## Setting the minimum direct gap of ZrGeO4 (I4_1/a) through the biaxial strain in the (001) plane

The question here is at which biaxial strain in the (001) plane the minimum direct gap of ZrGeO4 (I4_1/a) reaches 5.4 eV, within 0.1 eV. I answered it with HSE06 calculations in VASP. Before these calculations, the structures had been relaxed with r2SCAN. I should say that runs are possible at 0, +1.5, +3 and +4.5 % and at nothing in between.

The first setting tried was 0 %, and it gave 6.0 eV. The first run was at one end of the available settings, and its result came out too high. That leaves only the settings on one side, so the next run used +1.5 %, which gives 5.7 eV. Drawing a straight line through the last two results puts the target at roughly +3.0 %. The closest setting I could use was +3 %, and it gave 5.4 eV. This result is close enough to 5.4 eV, so no further runs are needed. The search took three runs in total.